# Search over pressure for a set mean nearest-neighbour distance in SrTi2PbO6 (P4mm)

Runs with PBE in GPAW are used to pin down the pressure at which the mean nearest-neighbour distance of SrTi2PbO6 (P4mm) equals 2.049 Å, to within 0.001 Å. Only 0, 2.5, 5 and 7.5 GPa are on offer as run settings.

Starting at 0 GPa, the result is 2.024 Å.

As the opening run used the end-most setting and the result was too low, the search can only go one way from here. 5 GPa gave 2.049 Å.

Inside the tolerance, so no further runs are needed. Two runs in all.